This search covers 8 crystals of space group I4/mcm that contain oxygen. We seek a volume per atom of 13.8 Å³ within 0.2 Å³. Each candidate is calculated in turn with PBE in VASP.

Below, each candidate appears with its known mean atomic mass.

```
candidate,mean atomic mass (u)
Zn2O,49
Sb2O,87
Ho2O,115
SrTiO3,37
Mg2O,22
Ga2O,52
Na4TiO3,23
LuHfO2,96
```

The choice follows a trend from earlier results for crystals of space group I4/mcm that contain oxygen: where the mean atomic mass is higher, the volume per atom is mostly larger.

The first candidate is LuHfO2. Its volume per atom comes out at 15.2 Å³. Since the value is too high, we try Sb2O. Its mean atomic mass of 87 u is lower. The result is 20.1 Å³. Sb2O breaks the rule of thumb. Its result lies further from the target. Other factors besides mean atomic mass matter. The search continues. Since the value is too high, we try Mg2O. Its mean atomic mass of 22 u is lower. The result is 13.7 Å³. The tolerance is met. The search is complete after three runs.